Search over strain along [110] under uniaxial stress for a prescribed minimum direct gap of SrZrO3 (I4/mcm)

At which strain along [110] under uniaxial stress does the minimum direct gap of SrZrO3 (I4/mcm) come to 3.66 eV within 0.01 eV? This was determined from a series of PBE calculations performed with the unnamed plane-wave code. Runs are available at -3, -2, -1 and 0 % and at no other settings.

At 0 %, the calculated value is 3.73 eV.

Since the first run was made at an extreme setting and the value obtained was too high, the remaining settings all lie on one side. Of these, -1 % is the next, and it gives 3.71 eV.

From the last two runs, a linear estimate puts the target at approximately -3.5 %. At -3 %, the closest available setting, the value is 3.60 eV.

A straight line through the last two runs reaches the target at about -1.9 %. The nearest available setting is -2 %, which gives 3.66 eV.

As this falls within the tolerance, the search stops, having taken four runs in total.